The aim is to find the strain along [1-100] under uniaxial stress at which the mean nearest-neighbour distance of MoP (P6_3/mmc) comes to 2.4198 Å, within 0.0010 Å. Calculations with PBEsol in VASP are used for this. The available settings are limited to -3, -1.5, 0, +1.5 and +3 %, and no runs can be made at other values.

The first run, at 0 %, gives 2.4366 Å. As stretching a crystal usually moves its atoms apart, and the present result is too high, the setting -3 % lies on the appropriate side. Its run gives 2.4202 Å. Since this is within the tolerance, the search is closed, having taken two runs in total.